### Finding the biaxial strain in the (001) plane that gives Li9BiSb2 (Immm) a target in-plane stress

For Li9BiSb2 (Immm), the in-plane stress should come to 0.71 GPa, within 0.10 GPa. Calculations with PBEsol in SIESTA 5.4.2 determine the biaxial strain in the (001) plane needed. Calculations are available only at the following settings: -1.5, -0.75, +0.75 and +1.5 %.

A first calculation at −0.75 % yields −0.71 GPa. So far the result is too low. It is known that more stretching needs more tensile stress. The search therefore continues with +1.5 % and obtains 1.29 GPa. Drawing a straight line through the last two results puts the target near +0.85 %. At the nearest setting, +0.75 %, the result is 0.67 GPa. Here the result meets the tolerance, and the search ends.